# The strain along a shortest lattice vector under uniaxial stress at which TiPt2Se4S2 (single layer) has the wanted effective hole mass

I looked for the strain along a shortest lattice vector under uniaxial stress at which the effective hole mass of TiPt2Se4S2 (single layer) hits 0.75 mₑ (tolerance 0.01 mₑ), using GFN1-xTB in tblite. Runs are only available at -2, -1, 0, +1 and +2 %.

First run at 0 %, result 0.79 mₑ. Too high, but one run can't show which way to move. A second run at -1 %: 0.72 mₑ. So the search ends without a match. Between neighbouring settings -1 % and 0 % the result passes 0.75 mₑ, but neither is close enough. Best is -1 %, giving 0.72 mₑ. Interpolating linearly, 0.75 mₑ would be reached at about -0.6 %.